### Finding the pressure at which GeSn3O8 (I-42m) reaches a wanted band gap

We look for the pressure at which GeSn3O8 (I-42m) has a band gap of 1.48 eV (to within 0.03 eV), using LDA in SIESTA 5.4.2. All structures had been relaxed with PBEsol before these calculations. Runs can be performed at 0, 5, 10 and 15 GPa, but not at any intermediate setting.

We start at 5 GPa, which gives 1.06 eV. That is below the target. A second run, at 15 GPa, gives 1.49 eV and shows the direction. That result meets the target of 1.48 eV within the tolerance, and we stop after two runs.